I ran PBE in GPAW 26.7.0 to find the biaxial strain in its plane at which PbO (single layer) reaches a maximum zone-centre phonon frequency without LO shift of 460.64 cm⁻¹. The tolerance was 0.80 cm⁻¹. The settings available to me are -0.5, 0, +0.5 and +1 %, and nothing in between.

I started at -0.5 %. That gives 465.84 cm⁻¹. My first run sat at the very end of the available settings. Its value came out too high. So the search can only move in one direction. I ran +0.5 % next. The result is 455.85 cm⁻¹. A linear estimate through the last two runs points to about +0.02 %. 0 % is the nearest setting available, and it gives 460.83 cm⁻¹. That is close enough to the target of 460.64 cm⁻¹, and I stopped there.

This table gives each run in the order I made it.

\begin{tabular}{lr}
\hline
strain (\%) & max. phonon at Γ, no LO shift (cm⁻¹) \\
\hline
-0.5 & 465.84 \\
0.5 & 455.85 \\
0 & 460.83 \\
\hline
\end{tabular}